Calculations with r2SCAN in VASP 6.6.1 were made for one candidate after another, to find among 8 crystals of space group P3m1 one with an effective hole mass of 0.25 mₑ within 0.05 mₑ. The crystal structures had been relaxed beforehand with PBEsol.

The band gap of each candidate was known from earlier calculations and is listed in the table below.

```
candidate,band gap (eV)
Al5InP6,1.68
In2TlP3,0.31
LaSc3O6,3.74
AlB2Sb2As,0.81
Si3SnO8,3.81
AlInBN3,1.29
LaGdO3,4.25
LaY3O6,4.56
```

For crystals of space group P3m1, earlier results showed that the effective hole mass was mostly larger where the band gap was larger. The search made use of this.

The first candidate, Al5InP6, gave an effective hole mass of 0.41 mₑ. Since the value was above the target, the search moved to a smaller band gap with AlInBN3, at 1.29 eV, which gave 0.63 mₑ. The result for AlInBN3 moved away from the target, against the rule of thumb, so the band gap was not all that counted. The search went on. Since the value was above the target, the search moved to a smaller band gap with In2TlP3, at 0.31 eV, which gave 0.07 mₑ. Following a straight line through the two latest results, the target lay at a band gap of about 0.62 eV. AlB2Sb2As, at 0.81 eV, was the nearest of those left and gave 0.23 mₑ. The result matched the target of 0.25 mₑ within the tolerance, so this crystal was the one sought.